Here we look for the biaxial strain in the (001) plane at which the volume per atom of W2MoSi6 (C2/m) equals 13.527 Å³, within 0.020 Å³, based on PBEsol calculations in GPAW. Runs are available only at the following settings: -0.75, 0, +0.75 and +1.5 %.

A first run at -0.75 % yields 13.233 Å³.
Going to +0.75 % is the natural next step, because the value is too low and stretching a crystal usually gives it more volume. The run at +0.75 % gives 13.538 Å³.
That is within the tolerance, so the search ends here.
To hit 13.527 Å³ exactly, interpolation between the runs gives a setting of about +0.696 %.